# Screening crystals that contain indium by minimum direct gap

This entry identifies which of 14 crystals that contain indium has a minimum direct gap of 0.761 eV, within 0.100 eV. It calculates the minimum direct gap for one candidate at a time with LDA in Quantum ESPRESSO 7.5. Before these calculations, a relaxation with r2SCAN fixed the crystal structures.

Each candidate comes with a known mean atomic mass, given below.

```
candidate          mean atomic mass (u)
AlIn2N3 (Cc)                      49.77
GaInO3 (R3c)                      46.51
YSc4InN6 (Cm)                     38.97
Na3In2CoO6 (C2/m)                 37.79
Al3InO6 (C2/m)                    29.18
In2CoAg3O6 (C2/m)                 59.01
Sc3AlInN5 (R3m)                   34.67
InPbI3 (Cmcm)                    140.54
Sc2AlInN4 (I-4m2)                 35.97
GaInBN3 (Imm2)                    39.56
InBO3 (R-3c)                      34.73
AlIn2BN4 (Pm)                     40.43
Y2In3N5 (Immm)                    59.23
Ga5In3N8 (P3m1)                   50.32
```

The search relies on a trend from earlier results for crystals that contain indium: where the mean atomic mass is higher, the minimum direct gap is mostly smaller. The first result, for Y2In3N5, is 0.318 eV. That is too low, so the next candidate has a lower mean atomic mass: AlIn2N3, with a mean atomic mass of 49.77 u. It gives 0.751 eV. This crystal is the one the search looks for, so the search stops here.